Adjusting the strain along the line at right angles to a shortest lattice vector under uniaxial stress until BiSb5Te9 (single layer) has the required band gap

The question is which strain along the line at right angles to a shortest lattice vector under uniaxial stress gives BiSb5Te9 (single layer) a band gap of 1.076 eV, to within 0.006 eV. I answered it with HSE06@PBE calculations in GPAW. Relaxation was done separately, with PBE. Runs are only available at -2, -1, 0, +1 and +2 %.

First run at +1 %, result 1.017 eV. Too low. With one point the direction is unclear, so a second run at -1 % gives 1.094 eV. The target lies between the results at -1 % and +1 %, so next is 0 %: 1.064 eV. So the search ends without a match. Between neighbouring settings -1 % and 0 % the result passes 1.076 eV, but neither is close enough. Best is 0 %, giving 1.064 eV. Interpolating linearly, 1.076 eV would be reached at about -0.4 %.